## Tuning the band gap of MgZnSeS (P3m1) through the share of Zn replaced by Cd

Calculations with PBEsol in VASP 6.6.1 are used to find the share of Zn replaced by Cd at which the band gap of MgZnSeS (P3m1) comes to 1.571 eV, within 0.030 eV. The available runs cover 0, 33.3, 66.7 and 100 % and nothing in between.

A first run at 100 % returns 1.378 eV.

The search began at one boundary of the settings, where the value proved too low. Moving to the only side left, it tries 66.7 % and finds 1.558 eV.

With the target reached within the tolerance, no further runs are needed. In total the search took two runs.